**Exercise: choosing from crystals that contain phosphorus by transverse speed of sound**

Using PBEsol in the unnamed plane-wave code, we calculated the transverse speed of sound of one candidate at a time, looking among 10 crystals that contain phosphorus for a value of 3.605 km/s within 0.070 km/s. Before the search, we gathered the volume per atom of each candidate from earlier calculations:

| candidate | volume per atom (Å³) |
|---|---|
| Co2P (antifluorite) | 11.02 |
| Al4As3P (Amm2) | 22.22 |
| Cs2AuPCl6 (P4/mmm) | 26.52 |
| Li4PH (I4_1/a) | 13.98 |
| In4SbP3 (R3m) | 27.55 |
| AlGaPN (R3m) | 15.16 |
| SiBPN4 (R3) | 11.82 |
| CdSnAsP (Cc) | 26.45 |
| Li6AsPO8 (Pm) | 10.04 |
| Mo3AsP2 (P-62c) | 14.69 |

Earlier data on crystals that contain phosphorus showed a larger volume per atom mostly paired with a lower transverse speed of sound. The next candidate was chosen with this in mind.

For the first candidate, CdSnAsP, the calculation gave 2.239 km/s.

Since the value was below the target, the search moved to a smaller volume per atom with Mo3AsP2, at 14.69 Å³, which gave 4.038 km/s.

Being too high, the result led to the choice of AlGaPN, a crystal with a larger volume per atom of 15.16 Å³, which yielded 3.893 km/s.

Since the last result was too high, a candidate with a larger volume per atom was taken. For Al4As3P (22.22 Å³), 3.477 km/s was obtained.

The search was closed after four runs. Based on what had been computed and on the rule that steered the choice of candidates, a volume per atom between 15.16 Å³ and 22.22 Å³ was expected for the wanted crystal. No untried candidate fell between those bounds. The result nearest to the goal was 3.477 km/s, obtained for Al4As3P.